Goal: find the biaxial strain in the (001) plane that brings the in-plane stress of HfMo2O8 (C2/c) to -3.4 GPa within 0.3 GPa, using SevenNet-0 calculations in SevenNet 0.13.0. I can run the calculation at -2, -1, +1 and +2 % and at no other setting.

At -1 % the result is -1.7 GPa.

It is known that more stretching needs more tensile stress. The value I have is too high, so I stepped to -2 % on the appropriate side and obtained -3.6 GPa. This is close enough to the target of -3.4 GPa, and the search ends after two runs.